This memo tracks a search on Ni2Pd3PtSi3 (Amm2). The strain along [001] under uniaxial stress is varied until the transverse strain is 0.402 % within 0.080 %. All runs use PBEsol in VASP 6.6.1. We can run at -2, -1, +1 and +2 % and at no other setting.

First run, at +2 %: −0.746 %.

Current result: too low. From physics, a crystal that is stretched in one direction usually shrinks across it. So the search moves to +1 %. Result: −0.380 %.

A straight line through the last two runs reaches the target at about −1.1 %. The nearest available setting is −1 %. It gives 0.401 %.

This is within the tolerance. The search ends after three runs.